**A search over crystals that contain zirconium for a given band gap**

Among 9 crystals that contain zirconium, one is sought with a band gap of 3.41 eV, within 0.10 eV. Since each band gap must be calculated with r2SCAN in VASP, the candidates are taken one by one. The crystal structures had been relaxed with PBE before these calculations. The following table gives the known mean atomic mass of every candidate.

| candidate | structure | mean atomic mass (u) |
|---|---|---|
| ZrHfTi2O8 | Pm | 41 |
| Sc2ZrPbO6 | Pmn2_1 | 48 |
| ZrSi3O8 | C2/m | 25 |
| Zr2Hf4C3N3 | Pm | 81 |
| ZrGeO4 | I-4m2 | 38 |
| ZrHfTi2O8 | C222 | 41 |
| Zr2VN3 | I4/mmm | 46 |
| ZrPtSiGe | Pmn2_1 | 97 |
| Na2ZrAlBO6 | R3m | 25 |

Among crystals that contain zirconium, a higher mean atomic mass has mostly been found together with a smaller band gap in earlier results. The search makes use of this. Starting with Zr2Hf4C3N3, the band gap is found to be 0.00 eV. Too low. We move to a lower mean atomic mass and take Na2ZrAlBO6, whose mean atomic mass is 25 u. The result is 3.58 eV. Too high. We move to a higher mean atomic mass and take ZrHfTi2O8 (Pm), whose mean atomic mass is 41 u. The result is 2.50 eV. This is too low, so a crystal with a lower mean atomic mass is chosen next: ZrGeO4, with a mean atomic mass of 38 u. It gives 3.36 eV. This crystal is therefore the one that was sought, and the search ends here.